Question: at which biaxial strain in its plane does the maximum zone-centre phonon frequency without LO shift of NbWS4 (single layer) come to 392.7 cm⁻¹, within 0.7 cm⁻¹? I answer it with PBEsol calculations in CP2K 2026.2. I have no settings other than 0, +0.8, +1.6 and +2.4 % to work with.

I start at +2.4 %. It gives 389.1 cm⁻¹. I started at one end of the available settings and the value was too low. Every remaining setting lies on one side. With +0.8 % the value is 394.1 cm⁻¹. From a straight line through the last two runs: about +1.25 %. Next run at +1.6 %, the closest I can use. Result: 390.4 cm⁻¹. No setting meets the tolerance. The target lies between the results of +0.8 % and +1.6 %, but neither is close enough. The closer one is +0.8 %, with 394.1 cm⁻¹. A straight line between the two results reaches 392.7 cm⁻¹ at about +1.10 %.